The search seeks, among 8 crystals that contain potassium, one with a bulk modulus of 165.0 GPa to within 5.0 GPa, calculating each candidate in turn with MACE-MPA-0 in MACE 0.3.16.

Earlier calculations provide the formation energy for every candidate, as shown below.

```
candidate	structure	formation energy (eV/atom)
KTe2O6	Fd-3m	-1.35
KScNb2O6	Amm2	-2.64
RbK2AuO	P4/mmm	-0.78
KLaZr2O6	Fm-3m	-3.19
K2TaSbO6	Fm-3m	-2.26
KLi2AuO2	P1	-1.29
KBaZrNbO6	F-43m	-3.00
KNa2CuO2	I4mm	-1.22
```

The choice is guided by earlier results for crystals that contain potassium, in which the bulk modulus is mostly lower where the formation energy is higher.

1. The first candidate, KNa2CuO2, gives a bulk modulus of 37.9 GPa.
2. To raise the result, KLaZr2O6, with a lower formation energy of -3.19 eV/atom, is calculated next: 163.6 GPa.

It is thus the crystal sought, found after two runs.